**Selection of a crystal with a given formation energy from crystals of space group F-43m**

Among 10 crystals of space group F-43m, a crystal with a formation energy of −0.39 eV/atom (tolerance 0.09 eV/atom) is sought. Each candidate is calculated separately with LDA in Quantum ESPRESSO. Earlier calculations give the following values of mean nearest-neighbour distance for the candidates.

```
candidate   mean nearest-neighbour distance (Å)
ZrAgIr4                                   2.709
MgCdNi4O8                                 1.937
TaAlWMo                                   2.716
ZnCdNi4O8                                 1.932
NaZrNbPbO6                                2.149
TiAlWMo                                   2.686
LiCdPtSn                                  2.783
TiAlAgIr                                  2.668
KNaNbSbO6                                 2.122
CaCdNi4O8                                 1.958
```

Selection rule, valid for crystals of space group F-43m: a larger mean nearest-neighbour distance mostly indicates a higher formation energy, according to earlier results.

Starting with TiAlWMo, the calculation yields a formation energy of −0.14 eV/atom. The value is too high. NaZrNbPbO6, with its smaller mean nearest-neighbour distance of 2.149 Å, is calculated next and yields −2.78 eV/atom. Joining the last two results by a straight line gives a mean nearest-neighbour distance of about 2.635 Å for the target. The closest candidate left is TiAlAgIr, at 2.668 Å, which yields −0.52 eV/atom. The search ends here without a candidate. According to the rule that guided it and the values computed so far, the wanted crystal would have a mean nearest-neighbour distance from 2.668 Å to 2.686 Å, and none of the candidates not yet computed lies in that interval. Of the crystals computed, TiAlAgIr came closest, at −0.52 eV/atom.